## Adjusting the biaxial strain in the (010) plane to set the mean nearest-neighbour distance of AlGa3O6 (Cm)

Calculations at the PBEsol level in VASP 6.6.1 were used to locate the biaxial strain in the (010) plane at which AlGa3O6 (Cm) attains a mean nearest-neighbour distance of 1.8303 Å, to within 0.0009 Å. Runs can be carried out only at -2.25, -1.5, -0.75 and 0 %, with no intermediate settings.

We began at −1.5 %, which yields 1.8244 Å. It is known that stretching a crystal usually moves its atoms apart. As the value reached so far is too low, the search moves to the side this points to, where −0.75 % gives 1.8302 Å. The result lies close enough to 1.8303 Å to fall within the tolerance, and no further runs are needed.